Calculations with PBE in SIESTA determine at which pressure the maximum atomic spin moment of CaMn2AsP (P3m1) reaches 3.16 μB within 0.02 μB. Computations were restricted to 0, 2, 4 and 8 GPa.

A first run at 0 GPa gives 3.58 μB. The value from the first run, made at an extreme setting, exceeds the target. The search therefore moves to the settings on one side, starting with 2 GPa, which gives 3.47 μB.

A linear estimate from the last two runs puts the target at about 7.6 GPa. The nearest setting available is 8 GPa, which gives 3.16 μB. This meets the target within tolerance, which ends the search.

All runs described above are listed below in the order in which they were performed.

| pressure (GPa) | max. spin moment of an atom (μB) |
|---|---|
| 0 | 3.58 |
| 2 | 3.47 |
| 8 | 3.16 |